The volume per atom of Ba2TiSnO6 (P4/mmm) should come to 13.77 Å³, within 0.02 Å³. I search over the biaxial strain in the (100) plane, with PBE in VASP. I have no settings other than -2.4, -1.6, -0.8 and 0 % to work with.

At 0 % the result is 13.91 Å³.

Current result: too high. Because stretching a crystal usually gives it more volume, the next setting is -0.8 %. It gives 13.76 Å³.

That meets the target of 13.77 Å³, and I end the search.